### Choice of the biaxial strain in the (001) plane for a wanted minimum direct gap in ZrO2 (I4_1/amd)

For ZrO2 (I4_1/amd), a minimum direct gap of 6.225 eV is wanted, within 0.020 eV. The biaxial strain in the (001) plane that gives it is found from B3LYP calculations in the unnamed code. A separate method, PBEsol, was used earlier to relax the structures. Only the settings -1, 0, +1 and +2 % are available for runs.

A first run at 0 % gives 6.118 eV. This result is too low. To find the direction, a second run is needed. At +1 %, it gives 6.009 eV. From a linear estimate, the target is expected near −1.0 %. So −1 % is used, as the closest setting. The result is 6.231 eV. This is within the tolerance, and the search ends.